This brief records a search among 12 crystals of space group Cm for a maximum zone-centre phonon frequency without LO shift of 260 cm⁻¹ (tolerance 20 cm⁻¹). Each candidate is calculated in turn with MACE at the MACE-MPA-0 level.

Earlier calculations provide the volume per atom for every candidate, as given in the following table.

```
candidate    volume per atom (Å³)
ZrHf2SiS8                  23.678
Si3Ge6Sn                   23.348
LuY3Si6N8O6                11.882
ScFeBi2O6                  14.619
ZnCuO2                     12.093
MgGeO3                     11.255
Ba4Cu2S3O3                 22.707
In4Sb2AsP                  32.013
Al6AsP5                    21.435
CoNi2PdSi8                 13.993
HfSnS4                     25.745
SiGe2PbSe5                 25.819
```

The selection is guided by a trend seen in earlier results for crystals of space group Cm: those with a larger volume per atom tend to have a lower maximum zone-centre phonon frequency without LO shift.

1. The search starts with Ba4Cu2S3O3, and the result is 467 cm⁻¹.
2. The last value being too high, SiGe2PbSe5 follows, with a larger volume per atom of 25.819 Å³. It returns 267 cm⁻¹.

Since the value is sufficiently close to the target of 260 cm⁻¹, this is the crystal that was being looked for. The search required two runs.